Candidates for a target effective electron mass among crystals of two elements

This memo records a search among 8 crystals of two elements for an effective electron mass of 0.10 mₑ within 0.02 mₑ, calculating one candidate at a time with mBEEF in VASP 6.6.1.

Known minimum direct gaps of the candidates, from earlier calculations, are as follows.

| candidate | structure | minimum direct gap (eV) |
|---|---|---|
| KN3 | R-3m | 4.62 |
| CdSe | zinc blende | 1.22 |
| CdS | wurtzite | 1.89 |
| BeO | P4_2/mnm | 8.47 |
| BP | wurtzite | 3.07 |
| MgSe | zinc blende | 3.79 |
| TiO2 | I4_1/amd | 2.93 |
| SiO2 | P4_12_12 | 6.28 |

The choice of candidate follows a trend seen in earlier results for crystals of two elements. There, a larger minimum direct gap mostly comes with a larger effective electron mass. Candidate 1: SiO2. Result: 0.56 mₑ. To bring the value down, a crystal with a smaller minimum direct gap is taken: TiO2, at 2.93 eV. Its result is 0.66 mₑ. Contrary to expectation, the result for TiO2 moved away from the target. This shows that the minimum direct gap does not account for everything. The search continues from here. To bring the value down, a crystal with a smaller minimum direct gap is taken: CdSe, at 1.22 eV. Its result is 0.11 mₑ. This crystal is the one sought. The search is complete.